## MoTe2 (P6_3/mmc): adjusting pressure to reach a target band gap

At which pressure does the band gap of MoTe2 (P6_3/mmc) reach 0.59 eV, within 0.01 eV? We answer this with LDA (VWN) calculations in FLEUR. The geometries were taken from an earlier relaxation with rev-vdW-DF2. Only the settings 0, 0.5, 1 and 1.5 GPa are available, so the search is limited to these values.

The search opens with a run at 0 GPa, which gives 0.69 eV. The value from the first run, made at the extreme setting, is too high. With only one direction left, we take 1 GPa next. The result is 0.62 eV. From the last two runs, a linear estimate points to 1.43 GPa. Rounding to the nearest available setting, we run at 1.5 GPa and obtain 0.59 eV. That meets the target: at 1.5 GPa the value is 0.59 eV. This took three runs.